### Ge2SiN4 (Cc): minimum direct gap as controlled by biaxial strain in the (100) plane

The aim is to find the biaxial strain in the (100) plane at which Ge2SiN4 (Cc) has a minimum direct gap of 2.49 eV (tolerance 0.03 eV). Calculations were run with PBEsol in VASP. The available settings are limited to -1.5, 0, +1.5 and +3 %.

A first calculation at +3 % returns 2.20 eV. An undershoot at the very first run, which used the outermost setting, leaves a single direction open. Moving one step in that direction, to 0 %, gives 2.69 eV. The last two runs, joined by a straight line, point to about +1.2 %. Taking the nearest available setting, +1.5 %, gives 2.50 eV. The value is accepted, being within the tolerance, and the search ends.